Using PBE+D3(BJ) in GPAW, we search for the biaxial strain in the (0001) plane that gives HfSnO4 (P-3m1) a minimum direct gap of 2.039 eV, within 0.040 eV. The settings available for the runs were -2, -1, 0, +1 and +2 %, and no others.

We start at 0 %, which gives 2.384 eV. That is too high, and one run does not tell us which way to go, so a second run follows at -2 %. It gives 2.752 eV. A linear estimate from the last two runs puts the target near +1.9 %, so we run at +2 %, the closest setting available, and get 2.017 eV. That is close enough to the target of 2.039 eV, and the search stops after three runs.